**Target minimum optical phonon frequency in crystals of space group F222**

Target: a minimum optical phonon frequency of 120.1 cm⁻¹, within 4.0 cm⁻¹. Candidates: 13 crystals of space group F222. Method: PET-MAD-S 1.6 in UPET, one candidate at a time.

Earlier calculations give the mean nearest-neighbour distance of every candidate. The values are listed below.

| candidate | mean nearest-neighbour distance (Å) |
|---|---|
| TiVSi4 | 2.487 |
| TiNbGe4 | 2.628 |
| HfWSi4 | 2.567 |
| TiVGe4 | 2.585 |
| HfNbGe4 | 2.673 |
| TiTaSi2Ge2 | 2.570 |
| TiMoSi2Ge2 | 2.556 |
| HfTiSi2Ge2 | 2.626 |
| TiWSi4 | 2.520 |
| ZrTiSi2Ge2 | 2.635 |
| TiNbSi2Ge2 | 2.580 |
| HfTiSi4 | 2.583 |
| ZrWSi4 | 2.582 |

The choice follows a trend seen in earlier results for crystals of space group F222. When the mean nearest-neighbour distance is larger, the minimum optical phonon frequency is mostly lower.

1. First candidate: HfNbGe4. Result: 92.6 cm⁻¹.
2. This falls short. The next candidate, TiNbGe4, has a smaller mean nearest-neighbour distance of 2.628 Å. Its result is 97.8 cm⁻¹.
3. The result is below the target. Next is TiVGe4, whose mean nearest-neighbour distance is smaller, at 2.585 Å. It gives 91.8 cm⁻¹.
4. The result for TiVGe4 moved away from the target, against the rule of thumb. So mean nearest-neighbour distance is not all that counts. The search goes on. Next, TiMoSi2Ge2 was chosen for its smaller mean nearest-neighbour distance of 2.556 Å, since the previous value was too low. It yields 127.1 cm⁻¹.
5. A straight line through the last two results puts the target at a mean nearest-neighbour distance of about 2.562 Å. Among those left, HfWSi4 comes nearest (2.567 Å). It gives 123.7 cm⁻¹.

This crystal meets the target of 120.1 cm⁻¹. The search ends here.